# Which of the films that contain potassium reaches a target surface energy

The question is which of 10 films that contain potassium has a surface energy of 0.59 J/m², within 0.02 J/m². To answer it, the surface energy is calculated with MACE-MPA-0 in MACE 0.3.16, one candidate after the other. For each candidate, the mean nearest-neighbour distance is already available from earlier calculations.

```
candidate       crystal structure    film  mean nearest-neighbour distance (Å)
K2Zn6O7(110)             P4_2/mnm   7.7 Å                               2.0291
KMnP(100)                  P4/nmm   7.6 Å                               2.5822
K4I2O(100)                 I4/mmm   5.4 Å                               2.8507
KNbS2(11-20)             P6_3/mmc   3.4 Å                               2.6055
KLuF4(11-20)                 R-3m   5.8 Å                               2.2013
KNaTe(001)                   Pnma  18.5 Å                               3.2218
KTi2AlO6(110)                Amm2   4.3 Å                               1.8547
K4ZnP2(11-20)                R-3m   5.7 Å                               2.7464
KHg2(110)                    Imma   9.0 Å                               3.3304
K4ZnSeC(11-20)                R3m   5.5 Å                               2.6063
```

Earlier results indicate that, for films that contain potassium, the surface energy is mostly lower where the mean nearest-neighbour distance is larger. The choice of candidates follows this pattern.

First in line is KHg2(110), with a calculated value of 0.22 J/m². The result lies below the target. The next candidate therefore has a smaller mean nearest-neighbour distance: KMnP(100), at 2.5822 Å, which gives 0.60 J/m². This is the crystal that was sought, and no further candidates need to be checked.